Choice of biaxial strain in the (0001) plane for a target density in SiSe2 (CdI2 type)

Task: find the biaxial strain in the (0001) plane that brings the density of SiSe2 (CdI2 type) to 4.598 g/cm³ (tolerance 0.006 g/cm³). Method: rVV10, program: VASP. The set of settings for which results can be obtained is limited to 0, +0.75, +1.5 and +2.25 %.

The search begins at +0.75 %, where the value is 4.555 g/cm³.

The current result is too low. It is known that stretching a crystal usually lowers its density. The search therefore moves to 0 %, which yields 4.596 g/cm³. With 4.596 g/cm³ at 0 %, the condition is fulfilled after two runs.